### Tuning the volume per atom of ZrHf2NbN4 (P2/m) by biaxial strain in the (001) plane

This search looks for the biaxial strain in the (001) plane that brings the volume per atom of ZrHf2NbN4 (P2/m) to 11.79 Å³. A deviation of up to 0.03 Å³ is accepted. All runs use PBE in CP2K 2026.2. Only the settings -2.4, -1.2, 0, +1.2 and +2.4 % were available for the runs.

At 0 %, the calculation yields 11.61 Å³. The result so far is too low. It is known that stretching a crystal usually gives it more volume. The next run therefore uses +1.2 %. It gives 11.77 Å³. This value meets the target of 11.79 Å³ within the tolerance. The search is complete.